# Progress on screening crystals of space group Pm that contain nitrogen by effective hole mass

Among 10 crystals of space group Pm that contain nitrogen, we are looking for an effective hole mass of 1.15 mₑ, within 0.04 mₑ, calculating one candidate after another with PBEsol in VASP.

The table below collects the band gap of each candidate, taken from earlier calculations.

| candidate | band gap (eV) |
|---|---|
| Ag2SeC2SN2 | 1.91 |
| Ga3InN4 | 0.96 |
| Y3GaN4 | 1.15 |
| Sc3Al3B2N8 | 1.92 |
| YAl4Ga3N8 | 2.29 |
| Cu2SeC2SN2 | 1.99 |
| GaInB2N4 | 0.68 |
| Sc6Al3InN10 | 0.66 |
| Au2SeC2SN2 | 1.72 |
| Al6GaBN8 | 3.74 |

We lean on earlier results for crystals of space group Pm that contain nitrogen, in which a larger band gap mostly goes together with a larger effective hole mass. The first candidate is Ga3InN4, and it gives 0.34 mₑ. Too low. Going to a larger band gap, we tried Cu2SeC2SN2 (1.99 eV) and got 0.55 mₑ. That is too low, so we moved to a crystal with a larger band gap: YAl4Ga3N8, at 2.29 eV. It gives 2.51 mₑ. Here is where things stand: no remaining candidate has a band gap between 1.99 eV and 2.29 eV, which is the window the results and the search rule point to. The nearest value we found was 0.55 mₑ, for Cu2SeC2SN2. That closes the search.